## Search over pressure for a set minimum direct gap in TiWO5 (I4mm)

Calculations with HSE06, run in VASP, are used to find the pressure at which TiWO5 (I4mm) has a minimum direct gap of 2.30 eV to within 0.02 eV. Each structure had first been relaxed with PBE. The choice of setting is confined to 0, 5, 10 and 20 GPa.

The search starts at 0 GPa, which gives 1.88 eV.

The search began at one end of the range, where the value came out too low. Moving to the only side left, 10 GPa gives 2.10 eV.

A linear estimate from the last two runs puts the target near 19.1 GPa. The closest setting available, 20 GPa, gives 2.30 eV.

That meets the target of 2.30 eV within the tolerance, and the search stops after three runs.